**A search over the pressure for a chosen lattice parameter a of AuBi3 (P4/mmm)**

This search aims to find the pressure at which AuBi3 (P4/mmm) attains a lattice parameter a of 3.115 Å, to within 0.003 Å, using PBEsol calculations in VASP. Runs were possible at 0, 1, 2, 3 and 4 GPa and at no other settings, which limits the question to these points.

A first calculation at 3 GPa gives 3.098 Å.

The value so far was too low. Because pressure usually shortens the lattice parameters, the next run used 2 GPa, which gave 3.115 Å.

This meets the target of 3.115 Å within the tolerance, and the search stops.